## Matching a wanted density within crystals of three elements

Which of these 12 crystals of three elements has a density of 7.06 g/cm³, within 0.30 g/cm³? The density is calculated for one candidate at a time with SCAN in VASP. The candidates and their known mean atomic mass are as follows.

\begin{tabular}{lrr}
\hline
candidate & structure & mean atomic mass (u) \\
\hline
MoSiC2 & P-4m2 & 37.01 \\
SiGe2Sn & I-42d & 73.01 \\
CaPd2Ge2 & I4/mmm & 79.64 \\
Cs2SnCl6 & Fm-3m & 66.36 \\
TaNbC2 & P-6 & 74.47 \\
TaNbN2 & Pmm2 & 75.47 \\
AuIrGe2 & Pmn2\_1 & 133.61 \\
MgCd3O4 & Amm2 & 53.19 \\
FeCo2Pt & C2/m & 92.20 \\
VAlFe2 & Heusler & 47.40 \\
CsHgCl3 & cubic perovskite & 87.97 \\
CsInCl3 & Fm-3m & 70.82 \\
\hline
\end{tabular}

In earlier results for crystals of three elements, the density was mostly higher where the mean atomic mass was higher. This helps decide which candidate to try. The search opens with CsInCl3, whose density is 3.55 g/cm³. The value falls short, so we pick FeCo2Pt, with a higher mean atomic mass of 92.20 u. Its result is 12.21 g/cm³. The linear estimate is a mean atomic mass of about 79.49 u. CaPd2Ge2, whose mean atomic mass is 79.64 u, comes nearest and gives 7.14 g/cm³. Found it after three runs. The search ends.